Finding the share of Cd replaced by Zn that gives CdS (zinc blende) the wanted Poisson's ratio

The question here is at which share of Cd replaced by Zn the Poisson's ratio of CdS (zinc blende) reaches 0.318, within 0.003. I answer it with calculations using PET-OMat-S in UPET 0.3.1. Runs are possible only at the following settings: 0, 25, 50, 75 and 100 %.

The run at 75 % comes out at 0.303. This is below the target. To see how the value responds, I run at 100 % as well and get 0.292. A straight line through the last two runs reaches the target at about 41 %. The nearest available setting is 50 %, which gives 0.319. This lies within the tolerance of the target, so the search ends here.

Below is the full list of these runs, in the order in which they were run.

\begin{tabular}{lr}
\hline
share replaced (\%) & Poisson's ratio \\
\hline
75 & 0.303 \\
100 & 0.292 \\
50 & 0.319 \\
\hline
\end{tabular}